The aim was a longitudinal speed of sound of 4.334 km/s for Ag (fcc), to within 0.030 km/s, by adjusting the pressure. The calculations used PBEsol in VASP. Please keep in mind that only 0, 3, 6 and 9 GPa can be computed. Intermediate settings are not accessible.

At 0 GPa, the calculation gives 3.935 km/s. With the first run at the end of the available range giving a value that is too low, all remaining settings lie on one side of it. Of these, 3 GPa is tried next and gives 4.140 km/s. Linearly, the target would be reached at about 5.8 GPa. The nearest setting available is 6 GPa, and it yields 4.325 km/s. This agrees with 4.334 km/s within the tolerance, so no further runs are needed.